There are 11 crystals that contain cadmium to choose from. The aim is a bulk modulus of 58 GPa, within 5 GPa. Candidates are calculated one after the other with MACE-MPA-0+D3(BJ) in MACE 0.3.16.

The table below gives the mean nearest-neighbour distance of each candidate, taken from earlier calculations.

```json
[
  {"candidate": "MgZnCdSe3 (P3m1)", "mean nearest-neighbour distance (Å)": 2.5284},
  {"candidate": "MgZnCd2Se4 (Pm)", "mean nearest-neighbour distance (Å)": 2.5405},
  {"candidate": "CsCdAs3O6 (R3)", "mean nearest-neighbour distance (Å)": 1.9301},
  {"candidate": "MgCdSeS (R3m)", "mean nearest-neighbour distance (Å)": 2.4995},
  {"candidate": "Sc2CdSnO6 (P-6m2)", "mean nearest-neighbour distance (Å)": 2.0617},
  {"candidate": "MgCdCl4 (C2/m)", "mean nearest-neighbour distance (Å)": 2.5378},
  {"candidate": "MgZnCdO3 (Cm)", "mean nearest-neighbour distance (Å)": 2.0130},
  {"candidate": "GaIn3Cd2O8 (R-3m)", "mean nearest-neighbour distance (Å)": 2.1122},
  {"candidate": "ZnCdBi4O12 (Pm)", "mean nearest-neighbour distance (Å)": 2.1286},
  {"candidate": "Li2CdGeO4 (C222_1)", "mean nearest-neighbour distance (Å)": 1.8709},
  {"candidate": "Cd2SiSnO6 (R3)", "mean nearest-neighbour distance (Å)": 1.9295}
]
```

For crystals that contain cadmium, earlier results indicate that the mean nearest-neighbour distance and the bulk modulus tend to move in opposite directions. This informs which candidate to try.

First, GaIn3Cd2O8 is calculated. Its bulk modulus is 136 GPa. The result lies above the target. We therefore turn to a crystal with a larger mean nearest-neighbour distance: MgZnCd2Se4, at 2.5405 Å. Its value is 49 GPa. A straight line through the last two results puts the target at a mean nearest-neighbour distance of about 2.4962 Å. Of the remaining candidates, MgCdSeS comes nearest, at 2.4995 Å. It gives 52 GPa. This is too low. The next candidate should have a smaller mean nearest-neighbour distance. We take ZnCdBi4O12, with a mean nearest-neighbour distance of 2.1286 Å. It gives 89 GPa. The search ends here without a match. The results so far, together with the rule that guided the search, place the wanted crystal at a mean nearest-neighbour distance between 2.1286 Å and 2.4995 Å. None of the untried candidates lies in that range. The closest result was that of MgCdSeS, at 52 GPa.